For BAs (zinc blende), the biaxial strain in the (110) plane is sought at which the maximum zone-centre phonon frequency without LO shift equals 685.4 cm⁻¹ within a tolerance of 1.0 cm⁻¹. The calculations are done with PBEsol in GPAW. Runs are possible at -1, 0, +1 and +2 %, and at no intermediate or other setting.

The search begins at +1 %, where the result is 688.9 cm⁻¹. The result lies above the target, and one run alone does not indicate the direction of change. A second run at -1 % gives 712.5 cm⁻¹. The change was in the wrong direction. A run on the other side, at +2 %, yields 683.0 cm⁻¹. The target of 685.4 cm⁻¹ lies between the results for +1 % and +2 %, which are neighbouring settings, but neither result is within the tolerance. The closer of the two is +2 %, with 683.0 cm⁻¹. A straight line between the two results reaches the target at about +1.6 %.